At which biaxial strain in the (11-20) plane does Al2GaIn2As5 (R3m) have a density of 4.910 g/cm³, within 0.010 g/cm³? We answer this question with PBEsol calculations in VASP. For this question, the available settings are -3, -2, -1 and 0 %, and we cannot compute any values in between.

At 0 %, our first run yields 4.851 g/cm³. So far the result is too low. We know that stretching a crystal usually lowers its density. This points to -2 %, which yields 4.979 g/cm³. We fit a straight line to the last two runs and find the target at roughly -0.9 %. Running at -1 %, the nearest available setting, gives 4.915 g/cm³. The result falls within the tolerance, so no further run is needed.